The question was which of 13 crystals that contain arsenic has a maximum atomic spin moment of 2.91 μB, within 0.20 μB. I calculated the maximum atomic spin moment one candidate at a time with PBE+U in VASP. The table below collects the volume per atom of the candidates from earlier calculations.

\begin{tabular}{lr}
\hline
candidate & volume per atom (Å³) \\
\hline
Cr2Tl2As2O7 (P1) & 20.54 \\
Co3AsO4F3 (R3) & 16.48 \\
V2As2O7 (P2\_1/c) & 12.95 \\
LiEuAs (Pnma) & 22.89 \\
CoAgAs2O7 (P2\_1) & 14.41 \\
KNiAsO4 (R-3) & 15.31 \\
MnOs2As4O14 (P-1) & 13.29 \\
KMnAs3O9 (P-6c2) & 16.59 \\
KEuCr4As4 (P4/mmm) & 21.57 \\
RbCoAsO4 (Pna2\_1) & 17.55 \\
CsMnAs3O9 (R3) & 19.96 \\
Na4Eu2SiAs4 (Cc) & 26.76 \\
FeAg2As2O7 (Imma) & 16.34 \\
\hline
\end{tabular}

To choose, I relied on what earlier results show for crystals that contain arsenic: where the volume per atom is larger, the maximum atomic spin moment is mostly larger too. LiEuAs came first and gave 6.74 μB. Since the result was too high, I moved to a crystal with a smaller volume per atom, CoAgAs2O7 (14.41 Å³), and got 2.69 μB. Going by a straight line through the last two results, a volume per atom of about 14.87 Å³ should hit the target. That made KNiAsO4, with 15.31 Å³, the next choice, and it gave 1.79 μB. That moved away from the target. So for KNiAsO4 the volume per atom alone doesn't decide it. With the result too low, RbCoAsO4 came next because of its larger volume per atom (17.55 Å³). It gave 2.70 μB. The value was below the target. Going to a larger volume per atom meant Cr2Tl2As2O7, at 20.54 Å³, which gave 2.99 μB. This one fits, and the search ended after five runs.